At which strain along [0001] under uniaxial stress does the mean nearest-neighbour distance of AlGa3Sb4 (R3m) reach 2.654 Å, within 0.001 Å? We answer this with r2SCAN+D3(BJ) calculations in VASP. Runs are only possible at the following settings: -2, -1, 0, +1 and +2 %.

Our first run is at -2 % and gives 2.622 Å. It is well established that stretching a crystal usually moves its atoms apart. With the current value too low, the sensible next choice is -1 %, and it yields 2.634 Å. From a linear estimate based on the last two runs, the target lies at about +0.7 %. Running at +1 %, the nearest available setting, yields 2.651 Å. Going the right way, but not yet far enough, we take the next run at +2 % and obtain 2.653 Å. That is within the tolerance, so the search stops here.